## Pressure needed for a given volume per atom in GaBAsN (P3m1)

At what pressure does the volume per atom of GaBAsN (P3m1) come to 13.735 Å³, within a tolerance of 0.020 Å³? Calculations with rev-vdW-DF2 in VASP 6.6.1 are used to find out. For this question the available runs cover 0, 0.5, 1 and 1.5 GPa only.

The first run, at 0 GPa, gives 14.222 Å³. So far the result is too high. It is known that pressure lowers the volume per atom, so 0.5 GPa is the natural next step, and it gives 14.041 Å³. A straight line through the last two runs reaches the target at about 1.35 GPa. The nearest available setting is 1.5 GPa, which gives 13.733 Å³. This meets the target of 13.735 Å³ within the tolerance, and the search is complete.